The aim is to find which of 14 crystals of three elements has a volume per atom of 16.636 Å³ to within 0.800 Å³. Candidates are taken one at a time and calculated with PBE in the unnamed plane-wave code.

The table below lists the mean atomic mass of each candidate, which is already known.

```
candidate         structure  mean atomic mass (u)
Sn2TeO3               P-6m2                  68.8
NbMoTe4               P-3m1                 116.5
TaNb2N3              P6/mmm                  68.1
TiSiTe4                P6mm                  97.7
Zr3SnSe              P4/mmm                  94.3
Nb2SiO3                  Pc                  43.6
Be2CdS                 Fmmm                  40.6
Au2TeS3              P6/mmm                 103.0
BaSr2O2              I4/mmm                  68.9
TaWC2                  Cmmm                  97.2
Ga3Bi2N3             P4/mmm                  83.6
MgCd2Te3               Immm                 105.3
PtSiPb3    cubic perovskite                 169.0
PbTiO3     cubic perovskite                  60.6
```

Among crystals of three elements, a higher mean atomic mass mostly goes with a larger volume per atom, according to earlier results. This guided which candidate to try next.

First we calculate Ga3Bi2N3 and obtain 30.075 Å³.

The result is above the target. We therefore pick Be2CdS, whose mean atomic mass is lower at 40.6 u, and obtain 17.067 Å³.

That matches the target of 16.636 Å³, and the search stops after two runs.